The band gap of Si3Ge3N8 (Pm) as a function of biaxial strain in the (001) plane

We determine the biaxial strain in the (001) plane at which the band gap of Si3Ge3N8 (Pm) reaches 3.29 eV, within 0.02 eV, using LDA calculations in CP2K 2026.2. Structural relaxation had been carried out with r2SCAN before the present calculations. Calculations are available only at -1.5, -0.75, 0, +0.75 and +1.5 %.

We begin at -1.5 %, which gives 3.74 eV. The first run sat at the edge of the available settings and exceeded the target. The search therefore moved inward to -0.75 %, where the result was 3.66 eV.

The last step moved in the right direction but not far enough, so the next run is at +0.75 %, further on. It gives 3.43 eV. From the last two runs, a linear estimate puts the target at about +1.66 %. The closest available setting is +1.5 %, which gives 3.28 eV. This value falls within the tolerance, and no further runs are needed.

The table below lists every run described above, in chronological order.

| strain (%) | band gap (eV) |
|---|---|
| -1.5 | 3.74 |
| -0.75 | 3.66 |
| 0.75 | 3.43 |
| 1.5 | 3.28 |